Which of 11 crystals of space group R-3m has a mean nearest-neighbour distance of 3.112 Å, within 0.050 Å? We compute the mean nearest-neighbour distance one candidate at a time with PBE+D3 in CP2K 2026.2. Candidates and their mean atomic mass, known beforehand:

\begin{tabular}{lr}
\hline
candidate & mean atomic mass (u) \\
\hline
NaBiSe2 & 97.5 \\
MgZnO2 & 30.4 \\
MgGa2N2 & 38.4 \\
SiC & 20.0 \\
NaAgF2 & 42.2 \\
Cs2ClF & 80.1 \\
LiIn & 60.9 \\
Bi2TeI & 168.1 \\
Ag2PSe & 81.4 \\
CsRbF2 & 64.1 \\
LiAgH2 & 29.2 \\
\hline
\end{tabular}

Following earlier results for crystals of space group R-3m, in which a higher mean atomic mass mostly came with a larger mean nearest-neighbour distance, the choice is made accordingly.

The search begins with MgZnO2, at 2.131 Å. Since the value is too low, we pick NaBiSe2 with its higher mean atomic mass (97.5 u) and obtain 2.984 Å. Below the target, hence Bi2TeI next, whose mean atomic mass of 168.1 u is higher. Result: 3.121 Å. That matches 3.112 Å within tolerance, and this crystal is the one looked for, found after three runs.